Exercise: at which biaxial strain in the (11-20) plane does the volume per atom of BP (wurtzite) reach 11.073 Å³, within 0.040 Å³? We answer this with calculations using rSCAN in VASP. The allowed settings are -3.6, -2.4, -1.2 and 0 %. We cannot run a calculation at any other setting.

At 0 %, the first calculation gives 11.592 Å³. We have a value that is too high. It is known that stretching a crystal usually gives it more volume. This points to -1.2 % as the next setting. That run gives 11.341 Å³. By a linear estimate, the target is reached at about -2.5 %. We take -2.4 %, the nearest setting. The run gives 11.097 Å³. That is within the tolerance, and no further run is needed.